It is asked which of 10 crystals of two elements has a minimum direct gap of 2.41 eV, within 0.20 eV. The minimum direct gap is calculated with WC in PySCF 2.15.1 for one candidate at a time. Prior to these calculations, the structures had been relaxed with PBE.

The mean atomic mass of each candidate is already known and is listed in the table below.

```
candidate	structure	mean atomic mass (u)
AlN	zinc blende	20.5
LiBr	NiAs type	43.4
Si7Ge3	Cm	41.4
SiSn	zinc blende	73.4
TiO2	P4_2/nmc	26.6
Al2O3	R-3c	20.4
HfO2	P4_2/nmc	70.2
BN	zinc blende	12.4
MgO	rock salt	20.2
SiGe	wurtzite	50.4
```

For crystals of two elements, a higher mean atomic mass has mostly been found to go with a smaller minimum direct gap in earlier results, and the choice of the next candidate is guided accordingly.

1. For the first candidate, Si7Ge3, the calculation gives 0.79 eV.
2. A crystal with a lower mean atomic mass is needed because the last value is too low. The choice falls on TiO2 (mean atomic mass 26.6 u), which gives 2.45 eV.

With this, the crystal that was sought has been found.